The task is to find, among 10 crystals that contain barium, one whose density is 5.66 g/cm³ to within 0.07 g/cm³. Each candidate is calculated in turn with PBE in VASP. The mean atomic mass of all candidates is known beforehand and is given in the table.

```
candidate	mean atomic mass (u)
BaCd3Sn2 (P6/mmm)	118.7
Ba2ZnP2 (Immm)	80.4
BaZrS3 (Pnma)	64.9
Ba3Ta (P4/mmm)	148.2
Ba3Rh (Cu3Au type)	128.7
Ba3TaH9 (P-3m1)	46.3
Ba3Bi2 (P-4m2)	166.0
BaTe (CsCl type)	132.5
Ba3AlN3 (P6_3/m)	68.7
Rb2BaS2 (P-3m1)	74.5
```

For crystals that contain barium, earlier results give a useful rule: the mean atomic mass and the density mostly rise together, so a higher mean atomic mass points to a higher density. We let this guide the search.

For BaZrS3, our first candidate, the calculation gives 4.25 g/cm³. Too low. We therefore choose Ba3Rh, with a higher mean atomic mass of 128.7 u, and obtain 5.63 g/cm³. That is within the tolerance, so this crystal is the one we wanted.